The aim here is to find the biaxial strain in the (0001) plane at which In2Se3 (P6_1) has a density of 5.152 g/cm³, to within 0.006 g/cm³. The runs were done with r2SCAN in VASP 6.6.1. Calculations are available only at the following settings: -1, -0.5, 0, +0.5 and +1 %.

The first run, at 0 %, gives 5.181 g/cm³. The value so far is too high. Since stretching a crystal usually lowers its density, the next setting to try is +0.5 %, which gives 5.148 g/cm³. That meets the target within the tolerance, which ends the search after two runs. Interpolation between the runs gives about +0.439 % as the setting for exactly 5.152 g/cm³.